Which of these 14 crystals that contain lanthanum has a density of states near the Fermi level of 0.953 states/eV per atom, within 0.040 states/eV per atom? We find out by running PBE in VASP on one candidate at a time. The table below collects the mean nearest-neighbour distance of each candidate, as earlier calculations give it.

```
candidate   structure  mean nearest-neighbour distance (Å)
LaNdAl2Si2       Imm2                                 2.71
La2InNi2       P4/mbm                                 2.82
LaSe        rock salt                                 3.05
LaRuBi2O6          R3                                 2.17
LaTiAl2O6        P3m1                                 2.03
Ba2LaIrO6         R-3                                 2.19
NaLaRu2O6       Fm-3m                                 2.12
La2Au2SnAs      P-6m2                                 2.91
La2MoSbS2       P-4m2                                 2.87
LaBi        CsCl type                                 3.51
LaLuCrGa6       F-43m                                 2.65
LaSmCrGa6       F-43m                                 2.68
LaAlGaAu3        P2/m                                 2.80
La2Co3           Cmce                                 2.62
```

For crystals that contain lanthanum, earlier results tell us something useful: when the mean nearest-neighbour distance is larger, the density of states near the Fermi level is mostly higher too. So we let the mean nearest-neighbour distance steer the search.

We begin with La2InNi2 and get 0.701 states/eV per atom. The result is below the target, so we go for a larger mean nearest-neighbour distance. With La2Au2SnAs, at 2.91 Å, we get 0.781 states/eV per atom. A straight line through the last two results puts the target at a mean nearest-neighbour distance of about 3.10 Å. Of the crystals left, LaSe comes nearest, at 3.05 Å, and gives 0.634 states/eV per atom. That goes against the rule of thumb: LaSe takes us away from the target. Clearly mean nearest-neighbour distance isn't the whole story, so we continue. Since we're below the target, we try LaBi, with its larger mean nearest-neighbour distance of 3.51 Å. It gives 0.960 states/eV per atom. That is the one we want, so we stop the search after four runs.